### Finding the biaxial strain in the (001) plane that gives BeO (P4_2/mnm) a chosen mean nearest-neighbour distance

For BeO (P4_2/mnm), the question is which biaxial strain in the (001) plane gives a mean nearest-neighbour distance of 1.6016 Å within 0.0009 Å. It is answered with PBEsol+D3 calculations, run in SIESTA. Only the settings -2, -1, 0, +1 and +2 % are available for runs.

Starting at 0 %, the calculation gives 1.6108 Å.

Here the value is too high, and stretching a crystal usually moves its atoms apart. This points to -1 % as the next setting, which yields 1.6061 Å.

Following a straight line through the last two runs, the target lies near -2.0 %. The next run uses -2 %, the nearest setting, and gives 1.6015 Å.

The target, 1.6016 Å, is reached within the tolerance, so the search ends.